The question is which pressure gives ZrTiGe2 (Pmmn) a mean nearest-neighbour distance of 2.6105 Å, within 0.0020 Å. Runs at several settings with PBEsol in SIESTA answer it. For reference, the available settings are 0, 3, 6 and 9 GPa, and no others.

Starting at 0 GPa, the calculation gives 2.6507 Å. It is known that pressure usually brings the atoms closer together. With the current value too high, the next setting to try is 3 GPa, which yields 2.6364 Å. The last two points define a straight line that meets the target at about 8.4 GPa. At 9 GPa, the closest available setting, the value is 2.6095 Å. This falls within the tolerance, so the search is complete.